### Search over strain along [001] under uniaxial stress for a target band gap of Zr3HfO8 (Pmm2)

The question addressed is at which strain along [001] under uniaxial stress the band gap of Zr3HfO8 (Pmm2) reaches 4.735 eV, within 0.005 eV. This is answered by rSCAN calculations in GPAW. All calculations were performed on structures previously relaxed with r2SCAN. Runs are possible at 0, +1, +2 and +3 % and at no other settings.

A first run was made at 0 %, giving 4.667 eV.

Since the first run, at an extreme setting, gave a value that was too low, the settings on one side only are left. The next run is made with +1 %, giving 4.708 eV.

Drawing a straight line through the last two results gives about +1.7 % for the target. At +2 %, the nearest setting available, 4.734 eV was found.

As the target is reached within the tolerance, the search is stopped. Three runs were made in all.

The runs reported so far are collected in the following table, in the order in which they were made.

```
strain (%)  band gap (eV)
0                   4.667
1                   4.708
2                   4.734
```